# Finding the pressure that gives Pd (fcc) a chosen Drude plasma energy

Using PBEsol in the unnamed code, we look for the pressure that brings the Drude plasma energy of Pd (fcc) to 7.68 eV, within 0.01 eV. Calculations are available at 0, 2, 4, 6 and 8 GPa and at no other settings.

The first run, at 0 GPa, gives 7.46 eV.
The first run used a setting at one end of the range, and its value came out too low. Only settings on one side remain, so the next run uses 2 GPa. It gives 7.53 eV.
If we draw a straight line through the last two results, it meets the target at roughly 6.3 GPa. We use the closest setting, 6 GPa, and obtain 7.68 eV.
Since this is close enough to 7.68 eV, the search is complete.